## Determination of the thickness of a film with (0001) faces at which NbSi2 (P6_222) reaches a specified mean nearest-neighbour distance

This entry records the search for the thickness of a film with (0001) faces at which the mean nearest-neighbour distance of NbSi2 (P6_222) reaches 2.5538 Å, within 0.0020 Å. Each run is a PET-MAD-S 1.6 calculation performed in UPET. Calculations are available only at the following settings: 4.4, 6.6, 8.8 and 10.9 Å.

At 8.8 Å, the initial calculation yields 2.5585 Å. This is above the target. Since a single run does not show which direction to take, a second run is made at 10.9 Å. It gives 2.5614 Å.

The direction of the last step was wrong. A run on the opposite side, at 6.6 Å, gives 2.5527 Å. The result is within the tolerance, so no further run is needed. In total, three runs were made.